The aim is to find the strain along [0001] under uniaxial stress at which SnSe2 (CdI2 type) has a band gap of 0.23 eV, within 0.01 eV. Method: PBE+D3(BJ) in VASP. Calculations can be done at -2.25, -1.5, -0.75 and 0 % and at no other setting.

Starting at 0 % gives 0.33 eV. Starting at the extreme setting left a value that is too high. Every remaining setting lies on one side. The next run uses -0.75 % and gives 0.28 eV.

By a straight line through the last two points, the target lies at about -1.50 %. -1.5 % is the nearest setting and gives 0.23 eV. The result lies within the tolerance, so no further run is needed.